# Finding the biaxial strain in the (100) plane at which Cs5Sr2As3 (I4/mmm) has a given mean nearest-neighbour distance

Exercise: at which biaxial strain in the (100) plane does the mean nearest-neighbour distance of Cs5Sr2As3 (I4/mmm) reach 3.598 Å, within 0.001 Å? We answer this with calculations using PBE in VASP. The runs can be done at -0.75, 0, +0.75 and +1.5 %. No other settings are possible.

The first setting is 0 %. The value there is 3.587 Å. We have a value that is too low. It is known that stretching a crystal usually moves its atoms apart. This points to +1.5 % as the next setting. That run gives 3.598 Å. The target of 3.598 Å is reached within the tolerance. The search ends after two runs.